The task is to find, among 12 films with (11-20) faces, one whose surface energy is 1.149 J/m² within 0.040 J/m². Calculations use EAM in LAMMPS 22 Jul 2025, one crystal at a time. For each candidate, the mean nearest-neighbour distance from earlier calculations is as follows.

```
candidate        crystal structure    film  mean nearest-neighbour distance (Å)
NiPd(11-20)                WC type   9.3 Å                               2.5420
CoCu2(11-20)             CdI2 type   6.2 Å                               2.4848
Ti(11-20)                   P6/mmm   6.9 Å                               2.7452
Al3Ni2(11-20)                P-3m1   4.0 Å                               2.4615
Ni4PdPt2(11-20)                R3m   5.3 Å                               2.4970
FePd(11-20)                   R-3m   4.0 Å                               2.5480
Al3Cu(11-20)                  R-3m   7.1 Å                               2.5891
AlCuAg(11-20)                 P3m1   5.6 Å                               2.5903
AuPt(11-20)                WC type   8.3 Å                               2.6660
ZrTi2(11-20)                 P-6m2  11.7 Å                               2.8317
AlCoAg(11-20)                 P3m1   5.6 Å                               2.5449
Co2Ni2Pt(11-20)                R3m   7.7 Å                               2.4790
```

The choice is guided by earlier results for films with (11-20) faces: where the mean nearest-neighbour distance is larger, the surface energy is mostly lower.

Calculated first, Ni4PdPt2(11-20) has a surface energy of 2.092 J/m².

Too high, so next is Ti(11-20), with its larger mean nearest-neighbour distance (2.7452 Å). It comes out at 1.173 J/m².

This is the crystal that was sought, and the search ends.